This section seeks, among 11 crystals that contain indium, one whose volume per atom is 19.862 Å³ within 0.700 Å³. Each candidate is calculated in turn with PBE in VASP.

For all candidates, the known mean atomic mass is given in the following table.

| candidate | structure | mean atomic mass (u) |
|---|---|---|
| LiMg2In2Ni3 | P-4m2 | 57.7 |
| InAs | Immm | 94.9 |
| InAs | Pa-3 | 94.9 |
| GaInNi2Cu2 | P-6m2 | 71.5 |
| Al6GaInB4As12 | P1 | 53.7 |
| Hf5CrIn2 | I4/mcm | 146.8 |
| Al3In | Pmmm | 48.9 |
| In3B3As2P4 | Cm | 54.2 |
| AlIn2AuSb4 | P-4m2 | 117.6 |
| GaIn2Sb3 | Cc | 110.8 |
| InCoAgPd | P3m1 | 97.0 |

For crystals that contain indium, earlier results indicate that a higher mean atomic mass usually comes with a larger volume per atom. The search uses this as a guide.

The first candidate is GaIn2Sb3, with a volume per atom of 34.198 Å³. Next comes Al3In, chosen for its lower mean atomic mass of 48.9 u because the last result was too high, and it yields 19.604 Å³. With this result inside the tolerance, the search among crystals ends after two runs.